## Sifting through crystals of space group Pmm2 that contain oxygen for a given band gap

Calculations with r2SCAN in the unnamed plane-wave code are made one candidate at a time, to find which of 11 crystals of space group Pmm2 that contain oxygen has a band gap of 3.942 eV, within 0.090 eV. Previous calculations supply the formation energy for all of the candidates, collected here.

```json
[
  {"candidate": "KLaHf2O6", "formation energy (eV/atom)": -3.54},
  {"candidate": "KLaZr2O6", "formation energy (eV/atom)": -3.49},
  {"candidate": "HfTiPb2O6", "formation energy (eV/atom)": -2.64},
  {"candidate": "BaSrZrPbO6", "formation energy (eV/atom)": -2.72},
  {"candidate": "ZrHfTi2O8", "formation energy (eV/atom)": -3.42},
  {"candidate": "Ta2NbPO10", "formation energy (eV/atom)": -2.54},
  {"candidate": "KLaTi2O6", "formation energy (eV/atom)": -3.35},
  {"candidate": "ZrTiPb2O6", "formation energy (eV/atom)": -2.62},
  {"candidate": "CaTi2PbO6", "formation energy (eV/atom)": -2.98},
  {"candidate": "Sr2TiSnO6", "formation energy (eV/atom)": -2.95},
  {"candidate": "Ca2In2O5", "formation energy (eV/atom)": -2.30}
]
```

Among crystals of space group Pmm2 that contain oxygen, a higher formation energy has mostly gone together with a smaller band gap in earlier results, and that pattern guides the search.

The first candidate is Ta2NbPO10, and its band gap comes out as 0.806 eV. To bring the value up, a crystal with a lower formation energy is chosen: KLaHf2O6, at -3.54 eV/atom. It gives 4.122 eV. A straight line through the last two results puts the target at a formation energy of about -3.49 eV/atom. Of the candidates left, KLaZr2O6 comes nearest (-3.49 eV/atom), and it gives 3.767 eV. After three runs, the search ends without a match. Judging by the results so far and the rule that steered the search, the crystal being sought should have a formation energy between -3.54 eV/atom and -3.49 eV/atom, yet none of the untried candidates falls in that range. The nearest result came from KLaZr2O6, at 3.767 eV.